# Which of the sheets that contain selenium has the wanted energy above the bulk

Which of 10 sheets that contain selenium has an energy above the bulk of 0.195 J/m², within 0.007 J/m²? I calculated the energy above the bulk for one candidate at a time, using HSE06+D3 in VASP.

For each candidate, the layer spacing is known from previous calculations:

```
candidate      form  layer spacing (Å)
Ga2Se5     2 layers             6.3939
SbSe2      4 layers             5.0914
Mg2Al2Se5  2 layers            16.0638
Mo4Se7S    2 layers             6.5536
Mo2SeS3    3 layers             6.3461
BiSe2      3 layers             4.8825
Sb2Te2Se   2 layers            10.1638
Al2Se5     4 layers             6.4307
AlIn2Se3   2 layers             8.5469
AsSe2      2 layers             5.3222
```

The choice of candidates rests on earlier results for sheets that contain selenium: those with a larger layer spacing mostly have a lower energy above the bulk.

The search begins with Mo4Se7S, whose energy above the bulk is 0.355 J/m². Since the value is too high, the next choice is Mg2Al2Se5, whose layer spacing is larger at 16.0638 Å. The result is 0.194 J/m². This is the crystal in question. The search is finished after two runs.